Here we search for one setting. What biaxial strain in the (010) plane brings the in-plane stress of Zr3Hf2N5 (C2/m) to -11.358 GPa? We accept any result within 1.000 GPa. The runs use VASP 6.6.1 with PBEsol. Our choice is limited to -2.4, -1.2, +1.2 and +2.4 %. Any other setting is outside what we can compute.

We start at +1.2 %. The result is 6.003 GPa. So far the value is too high. Since more stretching needs more tensile stress, the search moves to -1.2 %. That run gives -6.606 GPa.

A linear estimate from the last two runs puts the target near -2.1 %. We take the closest setting we have, -2.4 %. The result is -13.946 GPa. So the available settings are not fine enough. The target of -11.358 GPa falls between the results for -2.4 % and -1.2 %, two neighbours, and both miss. The closer result is for -2.4 %: -13.946 GPa. A linear estimate places the target at about -2.0 %.

Below, each run appears once, in the order in which it was made.

| strain (%) | in-plane stress (GPa) |
|---|---|
| 1.2 | 6.003 |
| -1.2 | -6.606 |
| -2.4 | -13.946 |